Matching a required minimum direct gap within a set of crystals that contain arsenic

The task is to find which of 15 crystals that contain arsenic has a minimum direct gap of 1.56 eV, within 0.10 eV. The minimum direct gap is calculated for one candidate at a time with HSE06@PBE in GPAW. These calculations start from structures relaxed with another method, PBEsol.

The mean atomic mass of each candidate is already known and is listed below.

| candidate | structure | mean atomic mass (u) |
|---|---|---|
| AlGa5As2P4 | Cm | 54 |
| KTlAs2F12 | P-1 | 39 |
| Sr6GaAs5 | P6_3/mcm | 81 |
| Ga3In2As3P2 | Cm | 73 |
| Ga3AlAs4 | Pmm2 | 67 |
| Cs3As2Cl9 | P-3m1 | 62 |
| LiHgAs3O6 | R3 | 48 |
| Al3InAs3P | Cm | 56 |
| Cs4MgAs2Cl12 | R-3m | 60 |
| B2SbAs | R3m | 55 |
| BaCaMg4As4 | P2/m | 57 |
| GaBAs2 | R3m | 58 |
| NaAsTeSe | P3m1 | 76 |
| Al2GaAsP2 | I-4m2 | 43 |
| CsSr2AsI2 | P-6m2 | 106 |

In crystals that contain arsenic, the minimum direct gap is mostly smaller when the mean atomic mass is higher, as earlier results show. The search uses this trend to pick candidates.

The search starts with Al2GaAsP2, which gives 2.46 eV.

The result is too high, so the next candidate has a higher mean atomic mass: AlGa5As2P4, with 54 u. It gives 2.17 eV.

Linear estimate from the last two results: a mean atomic mass of about 77 u. Nearest candidate left: NaAsTeSe, with 76 u, giving 0.92 eV.

From the last two results, a linear estimate puts the target at about 65 u in mean atomic mass. Among those left, Ga3AlAs4 is nearest at 67 u, and its result is 1.57 eV.

The value meets the target 1.56 eV within the tolerance, so this crystal is the result of the search.